**Determination of the thickness of a hydrogen-capped film with (111) faces at which Ge (diamond) attains a specified minimum direct gap**

For Ge (diamond), the thickness of a hydrogen-capped film with (111) faces is to be found at which the minimum direct gap equals 0.36 eV within 0.02 eV. Runs are made with PBE in GPAW. Runs are limited to the following settings: 6.6, 10, 13.3 and 16.6 Å.

At 6.6 Å, a value of 0.58 eV is obtained.

At the outermost setting used in the first run, the value came out too high, which leaves only the settings on one side. Of these, 10 Å is taken next and gives 0.35 eV.

Agreement with the target within the tolerance is reached, and the search is closed, two runs having been made.